This search seeks the biaxial strain in the (0001) plane for which GaSe (R3m) has a density of 4.92 g/cm³, with a tolerance of 0.01 g/cm³. Each run is a SevenNet-0+D3(BJ) calculation performed in SevenNet. Within this study, a crystal can be evaluated at -1.6, -0.8, 0, +0.8 and +1.6 % only.

The search begins at 0 %, where the result is 4.98 g/cm³. So far the value is too high. It is known that stretching a crystal usually lowers its density. The search therefore moves to +0.8 %, and the result is 4.92 g/cm³. The result lies within the tolerance, so the search is concluded.